Among 12 point defects in crystals that contain selenium we look for a crystal whose change in volume per atom is -1.09 % to within 0.10 %. Each candidate is calculated separately with PBE+D3(BJ), using VASP.

Earlier calculations have already determined the distance to the site's neighbours of each candidate. These values are listed here.

| candidate | crystal structure | defect | mean distance to neighbours (Å) |
|---|---|---|---|
| MoSeS | P-6m2 | P-doped, cell of 36 atoms | 2.408 |
| W2SeS3 | Pmn2_1 | As-doped, cell of 24 atoms | 2.544 |
| HfTi4Se5S5 | P3m1 | 6.67% As | 2.527 |
| HfSnTeSe3 | P3m1 | 16.7% Cl | 2.875 |
| TiSn2Se6 | P-3m1 | 16.7% P | 2.509 |
| Bi5SbTe5Se4 | P3m1 | 8.33% I | 3.199 |
| TaNbSe2S2 | P3m1 | As-doped, cell of 24 atoms | 2.565 |
| SnSe2 | CdI2 type | Br-doped, cell of 27 atoms | 2.914 |
| WMoSe2S2 | P3m1 | Cl-doped, +1.5% biaxial strain in the (0001) plane, cell of 24 atoms | 2.512 |
| Mo2Se3S | P3m1 | V-doped, cell of 24 atoms | 2.472 |
| Pt2Se3S | Pm | 12.5% In | 2.671 |
| WSeS | P-6m2 | V-doped, cell of 24 atoms | 2.369 |

For point defects in crystals that contain selenium, earlier results indicate that a larger distance to the site's neighbours mostly goes with a larger change in volume per atom. The search uses this relation.

First, Cl-doped WMoSe2S2 is calculated, with a change in volume per atom of -0.13 %.

This is too high, so a crystal with a smaller distance to the site's neighbours is taken next: P-doped MoSeS, with 2.408 Å. It gives -1.13 %.

With a result this close to -1.09 %, this crystal is the one looked for, and the search is complete.